# Search for a given electron affinity among films that contain nitrogen

The search looked for an electron affinity of 3.00 eV, within 0.06 eV, among 10 films that contain nitrogen. Each candidate was calculated in turn in the unnamed code at the LDA level.

Values of band gap from earlier calculations were available for all candidates and are given below.

| candidate | crystal structure | film | band gap (eV) |
|---|---|---|---|
| BN(11-20) | wurtzite | 5.1 Å | 3.8 |
| AlN(110) | zinc blende | 18.5 Å | 2.8 |
| Y2ScInN4(11-20) | R-3m | 8.3 Å | 0.6 |
| MgSnN2(11-20) | R3m | 8.4 Å | 0.2 |
| SiGeN2O(100) | P2_1 | 19.1 Å | 3.2 |
| Ga5AsP2N2(11-20) | R3m | 7.2 Å | 1.0 |
| Zr2SN2(11-20) | P6_3/mmc | 3.6 Å | 0.9 |
| Al2GaInN4(100) | I-4 | 9.0 Å | 0.4 |
| YSc2In2N5(010) | Imm2 | 6.9 Å | 0.8 |
| In4As3N(11-20) | R3m | 8.1 Å | 0.6 |

In earlier results for films that contain nitrogen, those with a larger band gap tended to have a smaller electron affinity. Candidates were chosen with this in mind.

First, Ga5AsP2N2(11-20) was taken, giving an electron affinity of 4.44 eV. The value lay above the target, so SiGeN2O(100), with a larger band gap (3.2 eV), followed. It gave 3.86 eV. Since the value exceeded the target, the next candidate was BN(11-20), with a larger band gap of 3.8 eV. Its result was 2.99 eV. As this crystal met the target of 3.00 eV, it was taken as the result of the search.